### Adjusting the pressure to obtain a chosen lattice parameter a for ScSb (rock salt)

At which pressure does the lattice parameter a of ScSb (rock salt) come to 5.84 Å, within 0.01 Å? This is determined here by calculations with MACE-MPA-0, carried out in MACE. Only the settings 0, 1.5, 3 and 6 GPa were available for the runs.

The first run, at 6 GPa, gives 5.74 Å.
At this point the result is too low. It is known that pressure usually shortens the lattice parameters. This points the search toward 3 GPa, where the value is 5.81 Å.
According to a straight line through the previous two runs, the target lies at about 1.7 GPa. At 1.5 GPa, the setting closest to this, the calculation gives 5.85 Å.
That value is close enough to the target of 5.84 Å, and no further runs are needed.

All runs are collected in the following table in the order in which they were carried out.

| pressure (GPa) | a (Å) |
|---|---|
| 6 | 5.74 |
| 3 | 5.81 |
| 1.5 | 5.85 |